**Finding a specified density of states near the Fermi level among crystals of space group Amm2 that contain oxygen**

Which of 11 crystals of space group Amm2 that contain oxygen has a density of states near the Fermi level of 0.29 states/eV per atom, within 0.01 states/eV per atom? We answer this by calculating one candidate at a time with r2SCAN in VASP. Before these calculations, all structures were relaxed with PBEsol.

We already know the mean atomic mass of all candidates, as listed here.

```
candidate	mean atomic mass (u)
TaWO5	64
Sr2ZrRuO6	46
TiWO5	45
RuWO5	52
WMoO5	51
BaSrTa2O6	68
IrMoO5	53
TiNbPb2O6	65
NbMoO5	38
VWO5	45
IrWO5	65
```

Among crystals of space group Amm2 that contain oxygen, a higher mean atomic mass mostly goes with a higher density of states near the Fermi level, as earlier results show. We use this to choose which candidate to calculate.

1. Run 1: TaWO5, which gives 0.41 states/eV per atom.
2. Since we are above the target, we move to a lower mean atomic mass. WMoO5, at 51 u, gives 0.29 states/eV per atom.

This crystal is therefore the one we were looking for, and the search ends after two runs.